## Looking among crystals of space group F-43m for a given transverse speed of sound

To find a crystal with a transverse speed of sound of 3.718 km/s, within 0.080 km/s, among 15 crystals of space group F-43m, we calculate the transverse speed of sound of the candidates one by one, with PBE in the unnamed plane-wave code.

The table below gives the volume per atom of the candidates, as found in earlier calculations.

```json
[
  {"candidate": "BaSrHfTiO6", "volume per atom (Å³)": 13.5},
  {"candidate": "Mn2CoSi", "volume per atom (Å³)": 11.1},
  {"candidate": "CsLiMoO4", "volume per atom (Å³)": 22.1},
  {"candidate": "HfSiO4", "volume per atom (Å³)": 23.4},
  {"candidate": "CsLiWO4", "volume per atom (Å³)": 22.3},
  {"candidate": "Na2CdPb", "volume per atom (Å³)": 26.4},
  {"candidate": "MnAlNiSi", "volume per atom (Å³)": 11.4},
  {"candidate": "CsLiCrO4", "volume per atom (Å³)": 19.9},
  {"candidate": "Na2CdSi", "volume per atom (Å³)": 21.1},
  {"candidate": "BaNaTiBiO6", "volume per atom (Å³)": 13.7},
  {"candidate": "CoW2Si", "volume per atom (Å³)": 13.9},
  {"candidate": "MgTiTlAg", "volume per atom (Å³)": 19.7},
  {"candidate": "MgScTlAg", "volume per atom (Å³)": 21.1},
  {"candidate": "BaSrZrTiO6", "volume per atom (Å³)": 13.6},
  {"candidate": "Na2CdGe", "volume per atom (Å³)": 22.2}
]
```

Among crystals of space group F-43m, a larger volume per atom has mostly gone with a lower transverse speed of sound in earlier results. We use this to decide which candidate to try. For Na2CdSi, the first candidate, the transverse speed of sound is 2.012 km/s. We are below the target, so we move to a smaller volume per atom and take MnAlNiSi (11.4 Å³). The result is 3.775 km/s. This crystal satisfies the requirement, and we can stop after two runs.